Finding the share of Sb replaced by Bi that gives In4SbAsP2 (P1) a wanted lattice parameter a

The question here is which share of Sb replaced by Bi gives In4SbAsP2 (P1) a lattice parameter a of 4.3835 Å, within 0.0006 Å. We calculate the lattice parameter a with PET-OMat-S, using UPET. Our runs are limited to the settings 0, 33.3, 66.7 and 100 %.

The first run, at 0 %, gives 4.3738 Å. I start at one end of the range, and the result falls short. This leaves settings on one side only. With 33.3 %, the value becomes 4.3817 Å. We keep the direction of the last step and go further, to 66.7 %, where we get 4.3831 Å. The result falls within the tolerance, so no further run is needed.